Which of 15 crystals that contain magnesium has a band gap of 2.55 eV, within 0.10 eV? I calculated the band gap for one candidate at a time, using LAK in VASP. Earlier calculations already give the volume per atom of every candidate. They are listed below.

```
candidate          volume per atom (Å³)
BaMgSi (P4/nmm)                   28.60
BaMgGe (P4/nmm)                   29.60
MgZnSe2 (R3m)                     25.16
MgSn2O5 (Cmcm)                    13.08
KMgBi (P4/nmm)                    34.54
MgCdS2 (P4/mmm)                   19.75
Mg2Cd2TeSe3 (Cm)                  30.16
Mg6TeSe5 (C2/m)                   21.82
MgAl2C2 (P-3m1)                   11.32
Mg3CdO4 (P-4m2)                   13.07
BaCaMg4As4 (P2/m)                 25.72
MgZnO2 (P4/mmm)                    9.73
Mg2TiGeO6 (R3)                    10.13
MgCdSe2 (P3m1)                    28.50
MgIn (CsCl type)                  23.65
```

Among crystals that contain magnesium, a larger volume per atom has mostly gone with a smaller band gap in earlier results. That guided the choice here. The first candidate is KMgBi, with a band gap of 0.55 eV. Below the target. Mg6TeSe5 has a smaller volume per atom, 21.82 Å³, and gives 2.05 eV. The linear estimate from the last two results is a volume per atom of about 17.58 Å³. The closest remaining candidate is MgCdS2, at 19.75 Å³, giving 1.18 eV. Against the rule of thumb, MgCdS2 moved the value away from the target. The volume per atom evidently does not decide alone. I continued from there. Since the value is too low, the next choice is MgZnO2, whose volume per atom is smaller at 9.73 Å³. The result is 2.50 eV. So this crystal is the one that was wanted, and no further candidates need to be checked.